We want the volume per atom of MnCoNiPd (Pmmm) to be 12.433 Å³, within 0.010 Å³. The question is which biaxial strain in the (100) plane gives this. Calculations with PBE in the unnamed plane-wave code answer it. A calculation is possible at -3, -2, -1 and 0 %, but at no other setting.

The first setting is −2 %. The value there is 12.528 Å³.

The value so far is too high. We know that stretching a crystal usually gives it more volume. So the next setting is −3 %, on the side this points to. It gives 12.433 Å³.

This value is close enough to the target of 12.433 Å³. The search stops here.